## Band gap of AlInP2 (P-4m2) as a function of biaxial strain in the (100) plane

This search looks for the biaxial strain in the (100) plane at which the band gap of AlInP2 (P-4m2) comes to 2.514 eV, to within 0.010 eV. B3PW91 calculations, run in PySCF. These calculations start from structures relaxed with PBEsol. Only 0, +0.8, +1.6 and +2.4 % are open for calculation.

Run 1: 0 %, result 2.780 eV. Starting at an end of the range gave a value that was too high. That leaves settings on one side only. The next run uses +0.8 % and gives 2.719 eV. Continuing past the last setting, +2.4 % gives 2.509 eV. That meets the target of 2.514 eV within tolerance. Search closed after three runs. For exactly 2.514 eV, interpolation gives about +2.362 %.